Target for this search: an electron affinity of 2.2 eV, within 0.1 eV, among 13 films with (11-20) faces. Candidates are calculated in turn with PBE+D3(BJ) in VASP. These results rest on structures relaxed earlier with PBEsol. Listed here is band gap for the candidates, as found in earlier calculations.

```
candidate          crystal structure             film  band gap (eV)
Zn3SeS2(11-20)                  P3m1            3.9 Å          2.731
ZnSnSbAs(11-20)                  R3m           10.6 Å          0.371
SnC(11-20)                  wurtzite  7.1 Å, H-capped          2.604
AlGaInAs3(11-20)                P3m1            4.1 Å          1.666
ZnSe(11-20)                 wurtzite            8.0 Å          2.223
InGaZnO4(11-20)                  R3m            8.3 Å          1.435
Zn2SeS(11-20)                    R3m            5.8 Å          2.179
LaAgO2(11-20)                   R-3m            3.8 Å          2.779
BaSrPI(11-20)                    R3m            4.6 Å          1.362
GaCuTeS(11-20)                   R3m            6.0 Å          0.301
SiSn3(11-20)                    P3m1  8.8 Å, H-capped          1.170
Li2SnN2(11-20)                 P-3m1            6.5 Å          0.850
Ga2InSb2As(11-20)               P3m1            4.3 Å          1.123
```

Guiding the choice is a rule from earlier results for films with (11-20) faces: as band gap rises, electron affinity mostly falls.

The search begins with ZnSnSbAs(11-20), which gives 4.4 eV.

Since the result is above the target, ZnSe(11-20) is chosen next for its larger band gap of 2.223 eV. Its result is 3.6 eV.

Since the result is too high, LaAgO2(11-20) is chosen next for its larger band gap of 2.779 eV, and it gives 1.8 eV.

From the last two results, a straight line points to a band gap of about 2.655 eV. Closest to that is SnC(11-20), with 2.604 eV, which gives 2.2 eV.

Being within the tolerance, this crystal concludes the search.